Target: a mean nearest-neighbour distance of 2.322 Å, within 0.030 Å, among 14 crystals that contain germanium. Candidates are calculated sequentially with CHGNet 0.3.0 in the chgnet package.

Below, the candidates are listed together with their mean atomic mass, which is known beforehand.

| candidate | structure | mean atomic mass (u) |
|---|---|---|
| Ge6SeS5 | C2/m | 56.3 |
| NiPdSiGe | Pmn2_1 | 66.5 |
| Si3Ge4Sn | Amm2 | 61.7 |
| TiSiGe | Fdd2 | 49.5 |
| MnGe2 | I4/mcm | 66.7 |
| Ni4Si3Ge | P2_1 | 49.0 |
| ZnGeN2 | P3m1 | 41.5 |
| Si5GeN8 | Cc | 23.2 |
| GeSe | rock salt | 75.8 |
| SiGe7 | Pmm2 | 67.1 |
| Si2GeC | P3m1 | 35.2 |
| PdGe | Pnma | 89.5 |
| GeSnO4 | Pmn2_1 | 42.6 |
| TiGeO4 | Cmmm | 30.7 |

In earlier results for crystals that contain germanium, crystals whose mean atomic mass is higher mostly have a mean nearest-neighbour distance that is larger as well. This trend steers the search. We begin with GeSe, which gives 2.833 Å. Since the value is too high, Ni4Si3Ge is tried next because of its lower mean atomic mass of 49.0 u. Its result is 2.306 Å. With this result inside the tolerance, the crystal sought has been found.